## Tuning the mean nearest-neighbour distance of WMoSeS3 (P3m1) by pressure

Target: a mean nearest-neighbour distance of 2.448 Å for WMoSeS3 (P3m1), within 0.001 Å. Setting varied: pressure. Method: GFN1-xTB in tblite. The data set covers 0, 1, 2 and 3 GPa and no other settings.

We start at 0 GPa. This gives 2.453 Å.

The value so far is too high. Since pressure usually brings the atoms closer together, the next run uses 1 GPa. It gives 2.448 Å.

This is close enough to 2.448 Å. The search is complete.